## Searching over the strain along [110] under uniaxial stress for a wanted transverse strain of Si (diamond)

Our goal is a transverse strain of -0.14 % for Si (diamond), within 0.03 %, and the setting we can change is the strain along [110] under uniaxial stress. We find it by running PBE calculations in GPAW 26.7.0. To answer this, we work with a short list of settings: -1.5, -0.75, +0.75 and +1.5 %. No other settings can be used for the runs.

Our first calculation is at -0.75 %, and the result is 0.15 %. Let us use what we know from physics. The current value is too high, and a crystal that is stretched in one direction usually shrinks across it. That points us toward +1.5 %, and the calculation gives -0.31 %. If we draw a straight line through the last two results, it meets the target at roughly +0.67 %. We take the closest available setting, +0.75 %, and get -0.15 %. We have reached -0.14 % within the tolerance, and the search ends here.